The aim is to find, among 8 crystals that contain strontium, one with a maximum zone-centre phonon frequency without LO shift of 824.00 cm⁻¹ within 20.00 cm⁻¹. Candidates are calculated one at a time with PBEsol in VASP. From earlier calculations, the candidates have the following values of volume per atom.

| candidate | volume per atom (Å³) |
|---|---|
| Sr2CuBrO2 (R-3m) | 21.8 |
| SrTiO3 (R-3c) | 11.8 |
| SrCaAsI (Pmm2) | 43.2 |
| BaSrSn (half-Heusler) | 44.6 |
| SrCaF4 (P4/nmm) | 14.6 |
| BaSrTi2O6 (Imm2) | 12.3 |
| Sr4As2O (I4/mmm) | 26.9 |
| Sr2NiCuSb2 (P-6m2) | 25.0 |

Earlier results for crystals that contain strontium show that those with a larger volume per atom mostly have a lower maximum zone-centre phonon frequency without LO shift. This guides the choice of candidates.

Starting with SrCaF4, the result is 404.85 cm⁻¹. This is too low, so a crystal with a smaller volume per atom is taken next: SrTiO3, whose volume per atom is 11.8 Å³. It gives 819.87 cm⁻¹. With the target at 824.00 cm⁻¹, this result is close enough, and the search concludes with this crystal.